To find the biaxial strain in the (0001) plane at which GaInCu2O4 (P-3m1) attains a strain normal to the plane of 0.6 %, within 0.1 %, we performed a series of MACE-MPA-0 calculations with MACE. Since runs are possible only at -2.4, -1.2, +1.2 and +2.4 %, the answer is restricted to these values.

An initial calculation at +2.4 % yields −1.2 %. It is known that a crystal that is stretched in a plane usually gets thinner across it. As the current result was too low, this pointed to +1.2 % as the next setting, and the run there gave −0.6 %. The straight line defined by the last two results crosses the target at approximately −1.2 %, so the next run was made at −1.2 %, the nearest available setting. It yields 0.6 %. This is close enough to the target of 0.6 % to fall within the tolerance, which ended the search.